### Finding the biaxial strain in the (0001) plane that gives Y2ScAlO6 (P-6m2) a desired volume per atom

This section seeks the biaxial strain in the (0001) plane at which Y2ScAlO6 (P-6m2) attains a volume per atom of 12.092 Å³, to within 0.009 Å³, using LDA as implemented in CP2K. Calculations are available only at -0.5, 0, +0.5 and +1 %, so the answer can be given only in terms of these settings.

Starting at 0 %, the first run returns 12.150 Å³.

The value obtained so far is too high, and since stretching a crystal usually gives it more volume, the next run was placed at -0.5 %, which gave 12.090 Å³. At -0.5 %, the calculation gives 12.090 Å³, which is close enough to 12.092 Å³, and the search therefore stops after two runs.